Sought: one of 12 crystals that contain aluminium with a mean nearest-neighbour distance of 1.97 Å, within 0.03 Å. Candidates are calculated one at a time with PBEsol in Quantum ESPRESSO.

Known mean atomic mass of the candidates:

<table>
<tr><th>candidate</th><th>structure</th><th>mean atomic mass (u)</th></tr>
<tr><td>Al2NiCuRu2</td><td>P4mm</td><td>63.06</td></tr>
<tr><td>AlGaBi2</td><td>I-42d</td><td>128.67</td></tr>
<tr><td>Al2Ga2PN3</td><td>Pm</td><td>33.30</td></tr>
<tr><td>Hf3Ti3Al2Au</td><td>Amm2</td><td>103.33</td></tr>
<tr><td>SrTiAl2O6</td><td>R32</td><td>28.54</td></tr>
<tr><td>Al2Ga2AsP3</td><td>Amm2</td><td>45.16</td></tr>
<tr><td>AlWO4</td><td>Cmmm</td><td>45.80</td></tr>
<tr><td>Sc3Ta3Al2N2</td><td>Amm2</td><td>75.97</td></tr>
<tr><td>ScAl2In3N6</td><td>P31m</td><td>43.95</td></tr>
<tr><td>GaAl3As4</td><td>Cm</td><td>56.29</td></tr>
<tr><td>Al3NiCuRu</td><td>P3m1</td><td>50.71</td></tr>
<tr><td>AlGaO3</td><td>R3c</td><td>28.94</td></tr>
</table>

Among crystals that contain aluminium, those with a higher mean atomic mass have mostly had a larger mean nearest-neighbour distance in earlier results, and the search uses this. Al3NiCuRu is calculated first and gives 2.51 Å. Too high. Next is a crystal with a lower mean atomic mass: SrTiAl2O6, at 28.54 u. It gives 1.90 Å. The last two results, joined by a straight line, suggest a mean atomic mass of about 31.08 u. The nearest candidate still available is AlGaO3 at 28.94 u. It gives 1.88 Å. The rule of thumb fails for AlGaO3, whose result lies further from the target. The mean atomic mass is not the only factor. We were below the target. Following the rule of thumb, we tried ScAl2In3N6, whose mean atomic mass of 43.95 u is higher. The result was 1.98 Å. This meets the target within the tolerance, so the search ends here with this crystal.